Our target is a density of 4.052 g/cm³ for Ca4BiPO (I4mm), with a tolerance of 0.005 g/cm³. The quantity to vary is the biaxial strain in the (100) plane. Calculations are done with optB88-vdW in SIESTA. The allowed settings are -0.5, 0, +0.5 and +1 %, and no others.

We begin at +1 %. The result is 3.990 g/cm³.

Physics helps here: stretching a crystal usually lowers its density. The current value is too low. So we move to 0 %. Its result is 4.051 g/cm³. This is within the tolerance. The search ends here.